## Finding the biaxial strain in the (001) plane that gives Ti6AlNi (Pm-3) a chosen in-plane stress

Using HSE06 in the unnamed code, I searched for the biaxial strain in the (001) plane at which Ti6AlNi (Pm-3) has an in-plane stress of -2.20 GPa, with a tolerance of 0.20 GPa. For this part of the report, the only settings that could be modelled were -1, -0.5, +0.5 and +1 %.

A first run was made at -0.5 %, and the result is -1.07 GPa.

It is known that more stretching needs more tensile stress. As the result up to this point was too high, this pointed towards -1 %, which gave -2.17 GPa. This is close enough to -2.20 GPa to meet the tolerance, and so the search ended.